Calculations with PBEsol in the unnamed code are used to search 11 crystals of three elements for one with a minimum optical phonon frequency of 128.3 cm⁻¹, within 4.0 cm⁻¹. Only one candidate is calculated at a time.

The table below lists the bulk modulus of the candidates, taken from earlier calculations.

\begin{tabular}{lrr}
\hline
candidate & structure & bulk modulus (GPa) \\
\hline
TaVB4 & Pmma & 306 \\
NbCu2Pt & P4/mmm & 194 \\
TaMoSi & Fmmm & 240 \\
Mn3ZnGe2 & P6/mmm & 97 \\
Ga2InSb3 & I-4m2 & 48 \\
SnPb2C3 & Imm2 & 108 \\
BaHfAs2 & R-3m & 70 \\
MgZnO2 & R3m & 131 \\
HfTi3Ge2 & I4mm & 137 \\
V2GeC & R3m & 203 \\
TiTa2Si2 & P4/mbm & 205 \\
\hline
\end{tabular}

Among crystals of three elements, a higher bulk modulus has mostly been found to go with a higher minimum optical phonon frequency. The choice of candidates is guided accordingly.

1. The first candidate is Ga2InSb3, and its minimum optical phonon frequency is found to be 40.7 cm⁻¹.
2. This is too low, so a crystal with a higher bulk modulus is taken next: TaMoSi, whose bulk modulus is 240 GPa. It gives 117.6 cm⁻¹.
3. Since the result falls short of the target, the next candidate should have a higher bulk modulus. TaVB4 is chosen (306 GPa), and 128.6 cm⁻¹ is obtained.

This crystal meets the target within the tolerance, and no further candidates are examined after three runs.